We want to find the pressure at which Mo (bcc) has a mean nearest-neighbour distance of 2.7237 Å, give or take 0.0030 Å. To find it, we run MACE-MPA-0 calculations in MACE. The available settings are limited to 0, 5, 10 and 15 GPa.

The first calculation is done at 15 GPa. It comes out at 2.6904 Å. Our current value is too low, and pressure usually brings the atoms closer together. The search therefore moves to 5 GPa, which gives 2.7149 Å. Drawing a straight line through the last two results, we expect the target near 1.4 GPa. We take the closest available setting, 0 GPa, and get 2.7290 Å. Here the search finds no suitable setting. Neighbours 0 GPa and 5 GPa give results on either side of 2.7237 Å, and both are outside the tolerance. The best we can do is 0 GPa, at 2.7290 Å. Interpolating in a straight line between the two results, the target would be reached at about 1.9 GPa.